Which of 10 crystals of space group C2 has a band gap of 4.253 eV, within 0.080 eV? Candidates were calculated one at a time using r2SCAN in VASP 6.6.1.

The table below records the mean nearest-neighbour distance of each candidate, as obtained in earlier calculations.

```
candidate,mean nearest-neighbour distance (Å)
Ti3NbSi4Ge4,2.55
In3As2P,2.59
SiSn3O8,1.89
ZrHfTi2Si4Ge4,2.63
ScInSi2O7,1.71
ZrTiSi3Ge,2.62
AlGa3Ru2,2.56
Cd2Sn2BiSb3,2.83
ZnGa4CdSe8,2.44
Mg2Hg2GePb3As8,2.58
```

Previous results for crystals of space group C2 had shown that a larger mean nearest-neighbour distance was mostly accompanied by a smaller band gap, and the next pick was based on this.

1. Cd2Sn2BiSb3 was calculated first. Its band gap came out at 0.000 eV.
2. The value was below the target. ScInSi2O7 followed, with a smaller mean nearest-neighbour distance of 1.71 Å, and yielded 4.288 eV.

The requirement was met, and no further crystals were examined.